This search sought the share of Sb replaced by Si giving TaNb5Sb6 (Cm) a distance to the site's neighbours of 2.808 Å, within 0.009 Å. All runs used r2SCAN with VASP. Runs were possible only at 0, 5.56, 8.33 and 16.67 %.

At 8.33 %, the first run gave 2.647 Å.
The value was below the target. With a single run the direction was unknown, so a second run followed at 0 %, giving 2.803 Å.
The tolerance was met at this point, and the search for 2.808 Å was complete.